**Finding the pressure at which WTeS (R3m) reaches a wanted minimum direct gap**

Using PySCF with PBE0, we search for the pressure at which the minimum direct gap of WTeS (R3m) equals 2.557 eV, allowing 0.007 eV. The crystal structures were relaxed beforehand with PBE+D3(BJ). Runs can be performed at 0, 1, 2 and 4 GPa, but not at any intermediate setting.

A first run at 2 GPa gives 2.616 eV.

This is too high, and one run does not show which way to go, so we try 0 GPa, which gives 2.693 eV.

By a linear estimate the target lies near 3.5 GPa. The nearest setting we can use is 4 GPa, which gives 2.555 eV.

This is within the tolerance, so the search ends here after three runs.